The aim is to find the share of In replaced by Al at which GaIn4P5 (R3m) attains a lattice parameter c of 17.14 Å, to within 0.05 Å. Calculations with PBE in the unnamed plane-wave code provide the answer. We restrict the runs to 0, 25, 50, 87.5 and 100 %, and no intermediate settings are computed.

Starting at 87.5 %, we find 16.18 Å. The first value is too low, but the way up is not yet clear. A run at 100 % gives 16.05 Å.

Going the wrong way with the last step, we try 25 % on the other side instead and find 16.85 Å. Still short of the target after a step in the right direction, the search proceeds to 0 % and finds 17.14 Å. With this result inside the tolerance, the search concludes.